Search among crystals that contain boron for a target density of states near the Fermi level

This search looked among 15 crystals that contain boron for one with a density of states near the Fermi level of 0.40 states/eV per atom, within 0.03 states/eV per atom, calculating one candidate after another with WC in GPAW 26.7.0. Each candidate's volume per atom, known from previous calculations, is shown in the table below.

\begin{tabular}{lrr}
\hline
candidate & structure & volume per atom (Å³) \\
\hline
CrB2 & P6/mmm & 7.5 \\
NbB2 & P6/mmm & 9.1 \\
HfB2 & P6/mmm & 9.8 \\
LaB6 & Pm-3m & 10.1 \\
VB2 & P6/mmm & 7.7 \\
HfWB & P3m1 & 14.5 \\
YB2 & P6/mmm & 11.8 \\
TaB2 & P6/mmm & 9.1 \\
ScB2 & P6/mmm & 9.8 \\
MgB2 & P6/mmm & 9.5 \\
MoB2 & P6/mmm & 8.7 \\
BP & rock salt & 10.0 \\
InBP2 & P3m1 & 17.7 \\
BP & WC type & 10.3 \\
In2BAsP2 & I-4m2 & 20.8 \\
\hline
\end{tabular}

The candidates were ordered using earlier results for crystals that contain boron: in those, a larger volume per atom mostly meant a lower density of states near the Fermi level.

1. For TaB2, the first candidate, the density of states near the Fermi level came out as 0.34 states/eV per atom.
2. The value was below the target. A smaller volume per atom was needed, and VB2, at 7.7 Å³, gave 0.40 states/eV per atom.

With 0.40 states/eV per atom, VB2 was within the tolerance. The search ended after two runs.